### Determination of the pressure that gives Ti2VCu3 (P3m1) the required change in volume per atom

The question addressed here is which pressure gives Ti2VCu3 (P3m1) a change in volume per atom of −2.3 %, with a tolerance of 0.2 %. The answer is obtained from LDA calculations in the unnamed code. The set of admissible settings is restricted to 2, 4, 6 and 8 GPa.

The search begins at 2 GPa, where the result is −1.3 %.

At the extreme setting used first, the computed value is too high. The remaining settings lie on a single side, and 6 GPa is taken next. It gives −3.5 %.

A linear estimate based on the last two results places the target near 3.8 GPa. The run is made at the closest available setting, 4 GPa, and yields −2.4 %.

This is sufficiently close to −2.3 %, and the search concludes at this point.